At what strain along [100] under uniaxial stress does Ni3Sn2Bi2 (Cm) reach a mean nearest-neighbour distance of 2.6388 Å, within 0.0005 Å? To find out, I run calculations with SevenNet-0 in SevenNet. Runs are possible only at the following settings: -2, -1, 0, +1 and +2 %.

The first run, at 0 %, gives 2.6424 Å. So far the result is too high. It is known that stretching a crystal usually moves its atoms apart. That points to −1 % as the next setting, and it gives 2.6391 Å. This lies within the tolerance of the target, so the search ends here.